For BaSrHfSnO6 (Pmmm), the strain along [010] under uniaxial stress that brings the density to 7.348 g/cm³ within 0.006 g/cm³ was sought through calculations with PET-OMAD-S in UPET. Runs are restricted to the settings -1.6, -0.8, 0, +0.8 and +1.6 %.

The search was begun at 0 %, where 7.409 g/cm³ was obtained. The result up to this point was too high. This, together with the fact that stretching a crystal usually lowers its density, led to +0.8 % being calculated next, and 7.380 g/cm³ was obtained. By a linear estimate, the target is reached at about +1.68 %. The run at the nearest setting, +1.6 %, yielded 7.351 g/cm³. This lies within the tolerance, and the search was ended after three runs.